### Selection of a crystal with a chosen Debye temperature from crystals of space group R-3m

This search runs through 8 crystals of space group R-3m to find a Debye temperature of 216 K, allowing 10 K. Calculations with MACE-MPA-0 in MACE 0.3.16 are done for one crystal at a time. Earlier calculations provide the following mean nearest-neighbour distance for the candidates.

```
candidate   mean nearest-neighbour distance (Å)
K2SrC2O6                                   1.70
Li2NbCr3O8                                 2.01
TaNbSi2                                    2.54
TaVSi2                                     2.43
Hf5B4N                                     2.39
MgAl2N2                                    2.01
Ni4Pd                                      2.49
LaTlSe2                                    3.13
```

Previous results for crystals of space group R-3m relate the two properties. Those with a larger mean nearest-neighbour distance mostly have a lower Debye temperature, and this directs the choice.

The search starts with Li2NbCr3O8, which gives 486 K. Since the value is too high, the search moves to a larger mean nearest-neighbour distance. TaNbSi2, with 2.54 Å, gives 431 K. A value above the target calls for a larger mean nearest-neighbour distance. The choice is LaTlSe2, whose mean nearest-neighbour distance is 3.13 Å, and its result is 176 K. No crystal was found. The mean nearest-neighbour distance sought lies between 2.54 Å and 3.13 Å, according to the results obtained and the rule that directed the search. There is no untried candidate within these bounds. Of the crystals computed in three runs, LaTlSe2 came closest, with 176 K.